Search over strain along [0001] under uniaxial stress for a prescribed minimum direct gap of B2SbAs (R3m)

This search determines the strain along [0001] under uniaxial stress that brings the minimum direct gap of B2SbAs (R3m) to 1.493 eV, within 0.008 eV. Calculations use PBEsol and are performed in GPAW 26.7.0. Runs are available only at the following settings: -2, -1, 0, +1 and +2 %.

The first run is made at +1 % and gives 1.510 eV. This is above the target. One run does not show in which direction to move, so a second run is made at -1 %. It gives 1.423 eV.

A setting between -1 % and +1 % is required, so the next run is at 0 %. The value obtained is 1.468 eV. Between 0 % and +1 %, two neighbouring settings, the computed value passes through the target of 1.493 eV. Neither run lies within the tolerance, however. The nearest value, 1.510 eV, belongs to +1 %. A linear fit through both results reaches the target at about +0.6 %.